For NaInS2 (R-3m), the aim is to locate the share of S replaced by Se at which the volume per atom equals 22.1 Å³ within 0.1 Å³. The runs below were done with LDA in GPAW. Calculations for this entry are available only at 0, 25, 75 and 100 %.

Starting at 25 %, the calculation gives 20.6 Å³. This is too low, and since a single run does not show which way to go, a second one is made at 0 %, giving 19.9 Å³.

Taking a straight line through the previous two runs, the target falls at about 79 %, and the closest setting that can be used, 75 %, produces 22.0 Å³. The result lies within the allowed deviation from the target, so the search ends after three runs.